Searching crystals that contain oxygen for a given volume per atom

This entry searches 11 crystals that contain oxygen for one with a volume per atom of 14.122 Å³, within 0.300 Å³. Each candidate is calculated in turn with optB88-vdW in SIESTA 5.4.2. The table below gives the known mean atomic mass for each candidate.

```
candidate           mean atomic mass (u)
RbTlO2 (R-3m)                       80.5
AlIO (Pmmn)                         56.6
SnO (Cmc2_1)                        67.4
Ca3SnO (Pm-3m)                      51.0
KLaZr2O6 (P4/mmm)                   45.6
Sr2LaRuO6 (R-3)                     51.1
Na2TaNbO6 (C2)                      41.6
Ba2TaRuO6 (P4/mmm)                  65.3
GeC3O8 (C2)                         19.7
TaVCdO6 (Cm)                        48.9
NaNbO3 (R-3)                        32.8
```

In earlier results for crystals that contain oxygen, the ones with a higher mean atomic mass mostly had a larger volume per atom as well. This serves as a guide for the search.

The first crystal calculated is AlIO. Its volume per atom is 19.998 Å³. That is above the target. Next comes NaNbO3, with a lower mean atomic mass of 32.8 u, and it gives 13.017 Å³. A linear estimate based on the last two results gives a mean atomic mass of about 36.6 u. Since Na2TaNbO6 is nearest among those left, at 41.6 u, it is calculated next and gives 13.691 Å³. A straight line through the last two results puts the target at a mean atomic mass of about 47.2 u. Of the candidates left, KLaZr2O6 comes nearest, at 45.6 u, and gives 14.274 Å³. That is close enough to 14.122 Å³, which makes this the crystal the search was after.